The task in this entry is to find, among 9 sheets that contain sulfur, one whose density of states near the Fermi level is 0.34 states/eV per atom within 0.01 states/eV per atom. Each candidate is calculated separately with rev-vdW-DF2 in VASP 6.6.1. I list the mean nearest-neighbour distance of each candidate as found in earlier calculations.

```
candidate           form  mean nearest-neighbour distance (Å)
TiCrS4          2 layers                                2.355
Sn2TeSe2S       2 layers                                2.716
Cd2Sn2TeS3  single layer                                2.698
VSnSe2S2    single layer                                2.449
FeC2S2N2    single layer                                1.424
VWS4            2 layers                                2.365
VWMoS6          2 layers                                2.378
HfTiSe2S2   single layer                                2.498
CuSnS2          5 layers                                2.435
```

I choose candidates with the help of earlier results for sheets that contain sulfur: in these, the mean nearest-neighbour distance and the density of states near the Fermi level mostly move in opposite directions, so a larger mean nearest-neighbour distance points to a lower density of states near the Fermi level.

Beginning with Cd2Sn2TeS3, I get 0.20 states/eV per atom. To bring the value up I take TiCrS4, whose mean nearest-neighbour distance of 2.355 Å is smaller. It yields 0.34 states/eV per atom. This crystal fits 0.34 states/eV per atom, and it ends the search after two runs.